## A crystal with a set change in volume per atom, sought among point defects in crystals that contain molybdenum

A search is made among 13 point defects in crystals that contain molybdenum for a change in volume per atom of 1.62 %, within 0.10 %. One candidate at a time is calculated, with PBE+D3(BJ) in the unnamed code. Values of distance to the site's neighbours from earlier calculations are given for each candidate in the table below.

| candidate | crystal structure | defect | mean distance to neighbours (Å) |
|---|---|---|---|
| W3MoTe8 | Pm | As-doped, cell of 24 atoms | 2.60 |
| Mo4SeS7 | Cm | 7.14% Cl | 2.49 |
| W3MoS8 | Imm2 | Re-doped, cell of 24 atoms | 2.39 |
| Mo4Te3S5 | P3m1 | Ta-doped, cell of 48 atoms | 2.74 |
| MoSe2 | P6_3/mmc | Bi-doped, cell of 24 atoms | 2.86 |
| TaW2MoS8 | Pmm2 | 12.5% Nb | 2.45 |
| TiPdMoS6 | Cm | Sb-doped, cell of 27 atoms | 2.83 |
| NbMo3Se8 | P-6m2 | Sc-doped, cell of 48 atoms | 2.62 |
| MoS2 | P6_3/mmc | Fe-doped, +0.75% biaxial strain in the (0001) plane, cell of 24 atoms | 2.33 |
| VMoS4 | P-3m1 | 4.17% Br | 2.60 |
| NbMoSe2S2 | P-6m2 | 25% Bi | 2.99 |
| MoSeS | R3m | Br-doped, −3% biaxial strain in the (0001) plane, cell of 36 atoms | 2.57 |
| NbMo3S8 | Imm2 | 6.25% N | 2.00 |

The choice was guided by earlier results for point defects in crystals that contain molybdenum: where the distance to the site's neighbours is larger, the change in volume per atom is mostly larger as well.

First candidate: Fe-doped MoS2. Result: −0.54 %. The result is too low, so a crystal with a larger distance to the site's neighbours is taken next: Ta-doped Mo4Te3S5, with 2.74 Å. It gives 0.04 %. Since the last value falls short of the target, a candidate with a larger distance to the site's neighbours is chosen. NbMoSe2S2 with 25% Bi (2.99 Å) gives 4.08 %. Linear estimate: a distance to the site's neighbours of about 2.84 Å. Nearest remaining candidate: Sb-doped TiPdMoS6, at 2.83 Å. Result: 1.57 %. This crystal matches the target, so the search is stopped. Total: four runs.